The task is to find, among 13 crystals of space group Imm2, a crystal whose bulk modulus is 61.97 GPa within 6.00 GPa. We use PBE in VASP and calculate one candidate after the other. The table below lists the mean nearest-neighbour distance for each candidate, taken from earlier calculations.

\begin{tabular}{lr}
\hline
candidate & mean nearest-neighbour distance (Å) \\
\hline
Cd3Te2Se & 2.750 \\
Zn5TeSeS3 & 2.420 \\
Hg5Te3Se2 & 2.764 \\
Ga2InAs2P & 2.452 \\
TaVP2 & 2.443 \\
B3SbP2 & 2.006 \\
Al2BAs2P & 2.204 \\
In3SbP2 & 2.625 \\
AlGa2N3 & 1.924 \\
AlB2P3 & 2.045 \\
Al5P4N & 2.198 \\
AlGa2In2Sb5 & 2.729 \\
NbVP2 & 2.446 \\
\hline
\end{tabular}

Earlier results tell us something useful here: among crystals of space group Imm2, the bulk modulus is mostly lower when the mean nearest-neighbour distance is larger. The choice of candidates follows this trend.

For Al2BAs2P, our first candidate, the calculation gives 85.60 GPa. The value is too high, so we choose Zn5TeSeS3, which has a larger mean nearest-neighbour distance of 2.420 Å. The calculation gives 61.00 GPa. We are within the tolerance now, so the search stops here with this crystal after two runs.